Among 16 single layers, we look for one with an electron affinity of 3.569 eV, within 0.200 eV, calculating the electron affinity with r2SCAN+D4 in VASP 6.6.1 for one candidate at a time. We used structures that had previously been relaxed with r2SCAN+D3(BJ).

Earlier calculations give the band gap for every candidate, as summarised in the following table.

| candidate | band gap (eV) |
|---|---|
| BiSbTeSe2 | 1.14 |
| GaSe | 2.57 |
| InTeI | 2.36 |
| Sb2Se3 | 0.78 |
| Cd3Br4Cl2 | 4.12 |
| AgNO2 | 1.37 |
| AlClO | 6.96 |
| Bi2TeSe2 | 1.48 |
| Sb4Te3Se3 | 0.78 |
| BiSbTe2Se | 0.95 |
| As | 1.05 |
| MgCdH4O4 | 3.21 |
| In2Te5 | 1.36 |
| BiSb5Te9 | 0.93 |
| HgI2 | 2.24 |
| In2S3 | 1.46 |

In earlier results for single layers, candidates with a larger band gap mostly had a smaller electron affinity, so we let the band gap steer the search.

For MgCdH4O4, the first candidate, we obtain 1.193 eV.

To bring the result up, we pick a crystal with a smaller band gap, namely Sb2Se3 (0.78 eV), and obtain 4.789 eV.

A linear estimate from the two latest results points to a band gap around 1.60 eV, and Bi2TeSe2 (1.48 eV) is the nearest candidate still left. It gives 4.687 eV.

This is too high, so we turn to a crystal with a larger band gap: GaSe, whose band gap is 2.57 eV. It gives 3.492 eV.

That result lies within the tolerance, which makes this crystal the one sought. The search took four runs in total.